For Cs2Ni3Se4 (Fmmm), the lattice parameter b depends on share of Ni replaced by Pd. Which value gives 11.032 Å, within 0.080 Å? SevenNet-0 calculations in SevenNet 0.13.0 decide. Each run must use one of the listed settings. These are 0, 33.3, 66.7 and 100 %.

First try: 66.7 %. This gives 10.852 Å.

The result is too low. One run says nothing about direction. So 100 % is tried. The result is 11.262 Å.

Between 66.7 % and 100 % lies the target, 11.032 Å. These two settings are neighbours. Yet neither result is within the tolerance. The nearer one is 66.7 %, giving 10.852 Å. Drawing a straight line between them, the target is reached at about 81 %.